What strain along [100] under uniaxial stress gives ZrNbRu2Si2 (Pm) the wanted mean nearest-neighbour distance

Target for ZrNbRu2Si2 (Pm): a mean nearest-neighbour distance of 2.5407 Å, within 0.0008 Å. I vary the strain along [100] under uniaxial stress and calculate each setting with PET-MAD-S 1.6 in UPET. Runs are possible at -2, -1, 0, +1 and +2 % only, so I have to work with those points.

First run at 0 %: 2.5318 Å. The value so far is too low. Since stretching a crystal usually moves its atoms apart, I moved to +2 %, which gives 2.5407 Å. This is close enough to 2.5407 Å, and the search ends.